Search over 15 crystals of space group R3m for a density of 6.27 g/cm³, within 0.10 g/cm³. One rev-vdW-DF2 calculation per candidate, run in VASP 6.6.1. Known mean atomic mass of each candidate:

```
candidate   mean atomic mass (u)
CrPtTeS                      102
CdGeSe2                       86
PdPtS2                        91
GaSnBiTe4                    130
InSbAsP                       86
BePbTeS                       94
Sn2Sb2Te5                    124
Si3PbC6                       36
Sc2GeTe2S2                    69
Zn3HgTe4                     113
InGe2SbSe5                    86
CdSnS2                        74
Sc2GeTe4                      96
MoTeS                         85
GaGe2SbTe5                   108
```

Among crystals of space group R3m, a higher mean atomic mass has mostly gone with a higher density in earlier results. The search uses this to pick candidates.

Starting with CdGeSe2: 5.08 g/cm³.

Too low, so a crystal with a higher mean atomic mass is next: GaGe2SbTe5 (mean atomic mass 108 u). It gives 6.20 g/cm³.

That is within the tolerance around the target of 6.27 g/cm³, so this crystal is the answer. The search took two runs.